Among 9 crystals that contain chromium, one with a maximum instantaneous d-shell moment of 3.61 μB within 0.08 μB is sought. PBEsol+DMFT calculations in w2dynamics, one candidate at a time. Geometries come from a relaxation with PBEsol. The calculations assume a paramagnet at 600 K. Below are the maximum lasting d-shell moments of all candidates, as calculated earlier.

```
candidate           max. lasting moment of a d shell (μB)
V8Cr (I4/mmm)                                        0.27
Cr5Fe (Cmmm)                                         1.11
CrCo2Ge (Heusler)                                    2.84
Cr2CoSe4 (C2/m)                                      3.09
CrPt3 (Cu3Au type)                                   3.35
Cr3Se4 (P-1)                                         3.35
CrPdPt2 (P4/mmm)                                     3.52
CrCu5 (Cmmm)                                         4.01
Cr2Pd5Pt (I4/mmm)                                    3.95
```

For crystals that contain chromium, earlier results link a larger maximum lasting d-shell moment mostly to a larger maximum instantaneous d-shell moment. The choice of candidates follows this. First candidate: V8Cr, 1.96 μB. Below the target, so a larger maximum lasting d-shell moment is tried next. CrCo2Ge, at 2.84 μB, gives 3.22 μB. Linear estimate: maximum lasting d-shell moment of about 3.64 μB. Closest remaining candidate CrPdPt2 (3.52 μB) gives 3.76 μB. The value is above the target, so the next candidate has a smaller maximum lasting d-shell moment. This is CrPt3 (3.35 μB), which gives 3.63 μB. Match found after four runs: this crystal meets 3.61 μB within tolerance.